This entry records the search for a crystal, among 10 crystals that contain indium, with a minimum direct gap of 1.510 eV, within 0.060 eV. The minimum direct gap is calculated with r2SCAN in VASP, one candidate at a time.

For each candidate, the volume per atom is available from earlier work and appears in the table below.

| candidate | volume per atom (Å³) |
|---|---|
| GaIn2P3 (Imm2) | 23.78 |
| AlGaIn3P5 (Imm2) | 23.44 |
| Ga4InSb5 (I-4m2) | 30.13 |
| AlGa2InAs4 (P-42m) | 24.14 |
| AlGaIn4Sb6 (Pm) | 33.12 |
| In4TeSe2S (Cm) | 29.13 |
| ZnGaIn3CdO8 (R3m) | 12.79 |
| InAgO2 (P6_3/mmc) | 14.81 |
| AlIn2Sb2As (Pm) | 30.88 |
| Al2InAs3 (Imm2) | 24.54 |

For crystals that contain indium, previous results show a tendency for the minimum direct gap to be smaller where the volume per atom is larger. This is used to guide the search. In4TeSe2S is taken as the starting candidate, and its minimum direct gap is found to be 0.695 eV. Too low. The search turns to AlGaIn3P5, whose volume per atom of 23.44 Å³ is smaller, and finds 1.563 eV. This lies within the tolerance around the target of 1.510 eV, so this crystal is the one sought. The search required two runs.